Adjusting the pressure to reach a required effective electron mass of Sc3GaO6 (R3)

The question is at which pressure the effective electron mass of Sc3GaO6 (R3) reaches 1.90 mₑ, within 0.01 mₑ. This is answered by calculations with PBE in SIESTA 5.4.2. Prior to these calculations, the geometries were relaxed using another method, LDA. Apart from 0, 4, 8 and 12 GPa, no settings are accessible to the runs.

The initial run was done at 0 GPa and yields 1.79 mₑ. The first run was made at an extreme of the available settings, and its result was too low. Only settings on one side therefore remain, so 8 GPa was tried next. This gave 1.91 mₑ.

That lies within the tolerance, and no further runs were needed. An interpolation between the calculated points places exactly 1.90 mₑ at roughly 7.33 GPa.